Here we search for the biaxial strain in the (001) plane at which the minimum direct gap of CaCl2 (fluorite) equals 8.41 eV to within 0.01 eV, using GLLB-SC in GPAW. Before these calculations, all structures were relaxed with PBEsol. The workflow supports runs at 0, +1, +2 and +3 % and at no other settings.

The first run, at +2 %, gives 8.37 eV. Too low so far. Since one run gives no direction, we add a run at 0 % and get 8.46 eV. From a straight line through the two latest points, the target should lie near +1.1 %. At +1 %, the nearest available setting, we get 8.41 eV. That falls within the tolerance, which finishes the search after three runs.